### Finding the share of S replaced by Te that gives NbWS4 (single layer) the wanted lattice parameter b

The aim here is to find the share of S replaced by Te at which NbWS4 (single layer) has a lattice parameter b of 6.18 Å, within 0.02 Å. The calculations use MACE-MPA-0 in MACE 0.3.16. The available runs cover 0, 25, 50, 75 and 100 %, and nothing in between or beyond.

The search begins at 0 %, with a result of 5.69 Å. At the end of the range, the first run gave a value that is too low. That leaves settings on one side only. Next is 50 %, which gives 5.89 Å. The last step went the right way but not far enough, so the next run goes further, to 75 %. It gives 6.17 Å. That result is within the tolerance, which ends the search.